Finding the biaxial strain in the (001) plane that gives CoNi2Sn6 (I4/mmm) a target volume per atom

For CoNi2Sn6 (I4/mmm) we ask which biaxial strain in the (001) plane gives a volume per atom of 18.87 Å³ within 0.03 Å³. The answer comes from a series of LDA calculations carried out in SIESTA. Keep in mind that runs are possible only at -2.4, -1.6, -0.8 and 0 %.

We start at 0 % and obtain 19.23 Å³. At this point the value is too high. Recall that stretching a crystal usually gives it more volume. Following this, we move to -1.6 %, which gives 18.86 Å³. That is within the tolerance, and the search ends here.